Using GPAW 26.7.0 and LDA, we search for the shear strain between [100] and [010] at which Ta2O5 (Cmmm) reaches a band gap of 2.148 eV within 0.007 eV. All geometries come from an earlier relaxation with PBEsol. Calculations are available only at the following settings: 0, +1.8, +3.6 and +5.4 %.

At 0 %, the first result is 2.060 eV.

Our first choice was an extreme setting, and it produced a value that is too low. Only one side of the range is left to search. Running +1.8 % gives 2.081 eV.

Still short of the target, so we continue to +5.4 %, which gives 2.200 eV.

A straight line through the last two runs reaches the target at about +3.8 %. The nearest available setting is +3.6 %, which gives 2.144 eV.

That value lies close enough to the target of 2.148 eV, and the search stops after four runs.

Each run described so far appears in the following table, in order of execution.

```json
[
  {"strain (%)": 0, "band gap (eV)": 2.060},
  {"strain (%)": 1.8, "band gap (eV)": 2.081},
  {"strain (%)": 5.4, "band gap (eV)": 2.200},
  {"strain (%)": 3.6, "band gap (eV)": 2.144}
]
```